# Finding a given band gap within crystals of two elements

Which of 11 crystals of two elements has a band gap of 6.4 eV, within 0.2 eV? The band gap is calculated with HSE06 in VASP, one candidate at a time. Structures come from a prior relaxation with PBEsol. The candidates and their known mean atomic masses:

```json
[
  {"candidate": "Si5Ge", "structure": "Imm2", "mean atomic mass (u)": 36},
  {"candidate": "AlSb", "structure": "I-4m2", "mean atomic mass (u)": 74},
  {"candidate": "BP", "structure": "rock salt", "mean atomic mass (u)": 21},
  {"candidate": "RhAs2", "structure": "P2_1/c", "mean atomic mass (u)": 84},
  {"candidate": "ZnS", "structure": "P6_3mc", "mean atomic mass (u)": 49},
  {"candidate": "Mg3P2", "structure": "P-3m1", "mean atomic mass (u)": 27},
  {"candidate": "ZrO2", "structure": "P3_121", "mean atomic mass (u)": 41},
  {"candidate": "LaP", "structure": "rock salt", "mean atomic mass (u)": 85},
  {"candidate": "Zn3P2", "structure": "Pn-3m", "mean atomic mass (u)": 52},
  {"candidate": "Al2O3", "structure": "R3m", "mean atomic mass (u)": 20},
  {"candidate": "BN", "structure": "wurtzite", "mean atomic mass (u)": 12}
]
```

For crystals of two elements, earlier results show mean atomic mass and band gap mostly moving in opposite directions. A higher mean atomic mass therefore points to a smaller band gap. The first candidate is AlSb, with a band gap of 0.0 eV. This is too low, so the next candidate has a lower mean atomic mass: BN, at 12 u. It gives 6.5 eV. The search ends here. This crystal meets the target of 6.4 eV.